The target is a minimum direct gap of 2.215 eV for MgZnO2 (P3m1), within 0.009 eV, and the setting to be found is the thickness of a film with (11-20) faces. All runs use PBEsol in VASP 6.6.1. Runs are possible at 4.9, 6.5, 8.2 and 9.8 Å and at no other setting.

Starting at 8.2 Å, the calculation gives 2.113 eV. This is too low, and one run alone does not show which way to go, so a second run is made at 6.5 Å. It gives 2.220 eV. This meets the tolerance, and no further runs are needed.